Calculations with PBEsol in Elk were made to find at which pressure the Fermi velocity of Pt3Sn (Cu3Au type) would come to 3.13 ×10⁵ m/s, with a tolerance of 0.01 ×10⁵ m/s. Only the settings 0, 3, 6, 9 and 12 GPa were open to calculation.

Starting at 12 GPa, the calculation gave 3.27 ×10⁵ m/s.
The first run used the extreme setting at one end of the available range, and its value was already too high. Only settings on one side of it could therefore bring the value down, and the next run used 9 GPa, which gave 3.22 ×10⁵ m/s.
A linear estimate from the last two runs placed the target near 3.6 GPa. The run was made at the nearest available setting, 3 GPa, and gave 3.13 ×10⁵ m/s.
This result met the target of 3.13 ×10⁵ m/s within the tolerance, which ended the search after three runs.